At which pressure does the volume per atom of Co2Cu4PdPt (P4mm) reach 11.9 Å³, within 0.1 Å³? This is determined by calculations with EAM in LAMMPS. The available settings are limited to 0, 5, 10 and 15 GPa.

A first run at 0 GPa gives 12.4 Å³. Result so far: too high. It is known that pressure lowers the volume per atom. Accordingly, 10 GPa was run next and gave 11.6 Å³. By a straight line through the two latest results, the target lies at about 6.2 GPa. The run at 5 GPa, nearest to it, gives 12.0 Å³. The value is within the tolerance, and the search was stopped here, after three runs.

All runs described above are listed below in the order in which they were carried out.

```json
[
  {"pressure (GPa)": 0, "volume per atom (Å³)": 12.4},
  {"pressure (GPa)": 10, "volume per atom (Å³)": 11.6},
  {"pressure (GPa)": 5, "volume per atom (Å³)": 12.0}
]
```